We seek the strain along [100] under uniaxial stress at which VNiAs2 (Pmn2_1) has a maximum atomic spin moment of 0.73 μB, to within 0.01 μB, and determine it with PBEsol calculations in GPAW 26.7.0. For this question the available settings are -1.6, -0.8, 0, +0.8 and +1.6 %, and the answer must be drawn from among them.

At 0 %, the starting point, the result is 0.69 μB. That lies below the target, but from one point we cannot yet tell the direction. A second run at +1.6 % gives 0.76 μB. Drawing a straight line through the last two results, we expect the target at about +0.91 %. The closest setting we can use is +0.8 %. It gives 0.73 μB. The result meets the target of 0.73 μB within the tolerance, which ends the search after three runs.